Problem: find the pressure for which the calculated density of Fe2CoNi3Pt2 (Pmmm) lies within 0.060 g/cm³ of 13.514 g/cm³. Method: SevenNet-0, in SevenNet 0.13.0. Only the following settings are available for runs: 0, 4, 8 and 16 GPa.

The first run, at 0 GPa, gives 12.282 g/cm³.
The value so far is too low. Since pressure raises the density, the next setting should be 4 GPa. The run at 4 GPa gives 12.681 g/cm³.
A straight line through the last two runs reaches the target at about 12.4 GPa. The nearest available setting is 16 GPa, which gives 13.503 g/cm³.
The value falls within the tolerance, so no further runs are needed. In all, the search took three runs.